# Determination of the biaxial strain in the (0001) plane that sets the volume per atom of Al5GaP6 (P31m)

Calculations with PET-MAD-S 1.6 in UPET determine which biaxial strain in the (0001) plane brings the volume per atom of Al5GaP6 (P31m) to 21.054 Å³, within 0.050 Å³. Runs are possible only at the following settings: -1.6, -0.8, 0, +0.8 and +1.6 %.

The first run, at 0 %, gives 20.542 Å³. With the result too low, the search turns to the side indicated by physics: stretching a crystal usually gives it more volume. Accordingly, +0.8 % is run next and returns 20.803 Å³. A straight line through the two latest results gives about +1.57 %. The nearest setting that can be used is +1.6 %. It gives 21.070 Å³. The run at +1.6 % gives 21.070 Å³, which meets the target of 21.054 Å³. The search is complete after three runs.